This protocol describes a search through 13 crystals of space group C2 for a band gap of 0.97 eV, within 0.10 eV. The candidates are calculated one by one with Quantum ESPRESSO 7.5 at the PBEsol level. For each candidate, the formation energy is known from previous calculations, as listed here.

```
candidate,formation energy (eV/atom)
ZrTi2O6,-3.07
ZrSi2Ge3N8,-0.67
CrCdSi,0.20
Ti2GeO6,-2.58
Zr2HfTiS6O2,-1.71
NaGaSiGeO6,-2.18
GaInCu2W4O16,-1.86
NbVAg6O8,-1.14
AlGa3In6P10,-0.28
YScTi2O7,-3.40
ZrSi3O8,-2.94
Zr2HfTiSO7,-3.04
AlGa3Ag4S8,-0.59
```

To guide the choice, we rely on a trend seen in earlier results for crystals of space group C2: where the formation energy is higher, the band gap is mostly smaller.

The first calculation, for YScTi2O7, gives 3.77 eV.

The value exceeds the target. A candidate with a higher formation energy is NbVAg6O8 (-1.14 eV/atom), and its result is 0.89 eV.

That meets the target of 0.97 eV, so the search stops with this crystal.